The question is which of 15 crystals of space group I-4 comes within 0.7 J/(K·mol of atoms) of an entropy at 298 K of 28.4 J/(K·mol of atoms). Calculations with PBEsol in VASP check one candidate at a time.

For every candidate, the mean atomic mass is known in advance:

```
candidate  mean atomic mass (u)
AlGaHgS4                     61
HfSnS4                       71
BaSrMo2O8                    45
Ga2HgS4                      67
Al2HgS4                      55
GeSnSe4                      85
ZnIn2Se4                     87
Al2CdTe4                     97
ZnGa2Se4                     74
Ga2CdTe4                    109
Al2CuAgS4                    44
ZnAl2Se4                     62
Sr2WMoO8                     49
Al2CdSe4                     69
AlPSe4                       62
```

Earlier results on crystals of space group I-4 guide the selection. Where the mean atomic mass is higher, the entropy at 298 K is mostly higher as well.

1. We start with ZnAl2Se4. Its entropy at 298 K comes out as 33.0 J/(K·mol of atoms).
2. Since the value is too high, we choose Sr2WMoO8, whose mean atomic mass is lower at 49 u. Its result is 23.2 J/(K·mol of atoms).
3. The linear estimate from the last two results is a mean atomic mass of about 56 u. The nearest remaining candidate is Al2HgS4, at 55 u, which gives 28.9 J/(K·mol of atoms).

This crystal meets the target of 28.4 J/(K·mol of atoms). The search ends after three runs.